We look for the shear strain between [001] and [100] that brings the effective electron mass of GePbSeS (Pmn2_1) to 0.182 mₑ (tolerance 0.004 mₑ), calculating with GLLB-SC in GPAW. Before these calculations, all structures had been relaxed with PBEsol. Runs are only possible at the settings 0, +1.5, +3 and +4.5 %.

At +3 %, the calculation gives 0.224 mₑ. Too high, but one run alone gives no direction. A second run at +1.5 % gives 0.193 mₑ. The last step went the right way but not far enough, so the next run is at 0 %. It gives 0.184 mₑ. The result lies within the tolerance, and the search ends after three runs.